Search over 11 crystals that contain indium for a Fermi velocity of 8.298 ×10⁵ m/s, within 0.300 ×10⁵ m/s. Method: revTPSS. Program: VASP. One candidate per run.

The mean nearest-neighbour distance of each candidate is known from earlier calculations. The table lists them.

| candidate | mean nearest-neighbour distance (Å) |
|---|---|
| InSn (C2/m) | 3.288 |
| InP (NiAs type) | 2.756 |
| InRh (CsCl type) | 2.765 |
| InAg3 (Cu3Au type) | 2.926 |
| InAuP2 (P-4m2) | 2.452 |
| InAs (rock salt) | 2.832 |
| Li2InAu (F-43m) | 2.782 |
| InP (rock salt) | 2.740 |
| Li2InAg (F-43m) | 2.803 |
| MgIn (P4/mmm) | 3.148 |
| Li2InRh (F-43m) | 2.697 |

In earlier data on crystals that contain indium, candidates whose mean nearest-neighbour distance is larger mostly also have a Fermi velocity that is higher. The next pick relies on this.

Li2InRh is calculated first. It gives 7.575 ×10⁵ m/s.

Too low. Next is a crystal with a larger mean nearest-neighbour distance, InP (NiAs type) at 2.756 Å. Result: 6.723 ×10⁵ m/s.

The result for InP (NiAs type) moved away from the target, against the rule of thumb. So the mean nearest-neighbour distance is not all that counts. The search goes on. A value below the target calls for a crystal with a larger mean nearest-neighbour distance. The choice falls on InAs (2.832 Å), which yields 8.150 ×10⁵ m/s.

This crystal meets the target. Done.